Question: which of the 11 crystals of space group R3 has a minimum direct gap of 6.29 eV, within 0.10 eV? I calculate the minimum direct gap with G0W0@PBEsol in VASP, one candidate at a time. Structure relaxation was done earlier, with PBE. I already have the mean atomic mass for each of them:

| candidate | mean atomic mass (u) |
|---|---|
| Li2HfWO6 | 47.2 |
| Li2ZrTeO6 | 32.9 |
| Sc3InO6 | 34.6 |
| Li2NbBiO6 | 41.2 |
| GaIn3S6 | 60.7 |
| Li2ZrWO6 | 38.5 |
| ScAl2GaS6 | 36.1 |
| Li2TaNbO6 | 38.4 |
| Si5SnC6 | 27.6 |
| ScAl2GaO6 | 26.5 |
| Mg2HfSiO6 | 35.1 |

My choice follows earlier results for crystals of space group R3, in which a higher mean atomic mass mostly came with a smaller minimum direct gap.

Run 1 is Li2ZrTeO6, giving 5.23 eV.

That is below the target. I move to a lower mean atomic mass and take Si5SnC6 (27.6 u), which gives 3.46 eV.

Si5SnC6 does not follow the guide: its result is further off. So mean atomic mass is not the only thing that matters, and I continue. Since the value is too low, I pick ScAl2GaO6, whose mean atomic mass is lower at 26.5 u. Result: 6.25 eV.

This is the crystal I was looking for, and the search ends after three runs.